### Finding the strain along [11-20] under uniaxial stress that sets the transverse strain of SiO2 (P6_3/mmc)

Target: a transverse strain of -0.4 % for SiO2 (P6_3/mmc), within 0.1 %. Setting: strain along [11-20] under uniaxial stress. Method: PET-OMAD-S in UPET. Calculations are available only at -2.4, -1.2, +1.2 and +2.4 %.

A first run at -1.2 % yields 0.4 %. The current result is too high. It is known that a crystal that is stretched in one direction usually shrinks across it. The search therefore moves to +1.2 %, which gives -0.4 %. The target is reached within the tolerance. In total, two runs were made.